# Searching over the biaxial strain in its plane for a chosen mean nearest-neighbour distance of GeSnBi4Se8 (single layer)

To find the biaxial strain in its plane at which the mean nearest-neighbour distance of GeSnBi4Se8 (single layer) comes to 2.8234 Å (within 0.0010 Å), I ran PET-OMAD-S calculations in UPET. The available runs are at -1.2, 0, +1.2 and +2.4 %, and computing at any other setting was not possible.

First try: -1.2 %, which gives 2.8070 Å. Here the physics helps: stretching a crystal usually moves its atoms apart. With the current value too low, the search moves to 0 %, giving 2.8162 Å. The last two results, joined by a straight line, hit the target at roughly +0.9 %. So next is +1.2 %, giving 2.8234 Å. Close enough: the result is within tolerance, and three runs were needed in total.